Calculations with PBEsol in VASP 6.6.1 are used to find, among 11 crystals that contain iron, one whose density equals 9.00 g/cm³ within 0.30 g/cm³. One candidate is calculated at a time. For every candidate, the mean atomic mass is available in advance, as shown here.

| candidate | mean atomic mass (u) |
|---|---|
| TiFeO3 (R3c) | 30.34 |
| Mn2Fe3Ni3Pd2 (P4mm) | 66.63 |
| Fe2CoNiB2 (Cm) | 41.82 |
| FeNi2Pt2 (Imm2) | 112.68 |
| Fe3CoPt3 (Cm) | 115.96 |
| BaFeO3 (cubic perovskite) | 48.23 |
| Fe3CoPt2 (P3m1) | 102.77 |
| MnFeCo (P3m1) | 56.57 |
| La3Al2FeO9 (P4/mmm) | 44.70 |
| MnFeNi5Pd (P4/mmm) | 63.83 |
| Fe6CoNi (Amm2) | 56.59 |

Earlier results for crystals that contain iron show that those with a higher mean atomic mass mostly have a higher density. This guides the choice of the next candidate.

For TiFeO3, the first crystal calculated, the density is 4.98 g/cm³. This result is too low. A crystal with a higher mean atomic mass is therefore next. This is Mn2Fe3Ni3Pd2, with a mean atomic mass of 66.63 u. It gives 9.10 g/cm³. This value lies within the tolerance, which identifies the crystal sought. The search stops after two runs.